Search over 9 films that contain molybdenum for an ionisation energy of 6.6 eV, within 0.1 eV. Method: r2SCAN. Program: VASP 6.6.1. One candidate per run.

Known mean nearest-neighbour distance, taken from earlier calculations, per candidate:

| candidate | crystal structure | film | mean nearest-neighbour distance (Å) |
|---|---|---|---|
| CaMoO4(001) | I4_1/a | 11.3 Å | 1.88 |
| BaMoS4(001) | I4_1/a | 16.2 Å | 2.35 |
| ReMoTe2S2(110) | Imm2 | 10.0 Å | 2.47 |
| NaMoO3F(010) | P2_1/m | 3.7 Å | 1.87 |
| MoO2(111) | – | 8 Å, O at the surface | 2.11 |
| KAlMo2O8(10-10) | P-3m1 | 9.7 Å | 1.81 |
| NaMoF6(001) | Fm-3m | 4.2 Å | 1.93 |
| HfMoO5(010) | Cm | 5.7 Å | 1.82 |
| Ba2CaMoO6(110) | Fm-3m | 5.9 Å | 2.10 |

For films that contain molybdenum, earlier results indicate that the ionisation energy is mostly lower where the mean nearest-neighbour distance is larger. The search uses this to decide which candidate to try.

Starting with Ba2CaMoO6(110) gives an ionisation energy of 4.9 eV.

The result is below the target. KAlMo2O8(10-10) has a smaller mean nearest-neighbour distance (1.81 Å) and is tried next. It gives 6.6 eV.

This is the crystal searched for. The search ends.